### A prescribed mean nearest-neighbour distance for Mo3Si5C8 (P3m1) and the biaxial strain in the (0001) plane required to reach it

It is asked at which biaxial strain in the (0001) plane the mean nearest-neighbour distance of Mo3Si5C8 (P3m1) reaches 1.911 Å, within 0.001 Å. The question is answered by calculations with r2SCAN in VASP. The settings open to calculation are restricted to -0.75, 0, +0.75 and +1.5 %.

The starting point is 0 %, for which 1.918 Å is found.
Because the current result is too high and stretching a crystal usually moves its atoms apart, the search proceeds to −0.75 %. The value found there is 1.911 Å.
Since this falls within the tolerance, the search is complete, two runs having been made.